For NbMoN2 (P-6m2), I determine with PBEsol calculations in GPAW the biaxial strain in the (0001) plane at which the volume per atom comes to 9.86 Å³ within 0.03 Å³. I could only run calculations at -2, -1, 0, +1 and +2 %, so the answer is restricted to these settings.

At 0 %, the first calculation yields 10.10 Å³. At this point my result was too high. It is known that stretching a crystal usually gives it more volume, so the next setting I chose was −2 %, and it yielded 9.84 Å³. This is close enough to 9.86 Å³ to meet the tolerance, and I stopped there. I estimate by interpolation between the runs that 9.86 Å³ exactly is reached at about −1.85 %.